At what biaxial strain in the (0001) plane does the volume per atom of MgCdC2S6 (R-3) come to 19.19 Å³, within 0.02 Å³? I answered this with r2SCAN calculations in GPAW 26.7.0. In practice, runs were possible at the following settings and no others: -0.5, 0, +0.5 and +1 %.

At 0 %, the first calculation gives 19.24 Å³. It is known that stretching a crystal usually gives it more volume. As the result up to this point was too high, this pointed towards −0.5 %, which gave 19.16 Å³. Although 19.19 Å³ falls between the results for the adjacent settings −0.5 % and 0 %, neither result is within the tolerance, so no suitable setting was found. The best available is −0.5 %, which gives 19.16 Å³. A linear estimate between the two places the target at about −0.31 %.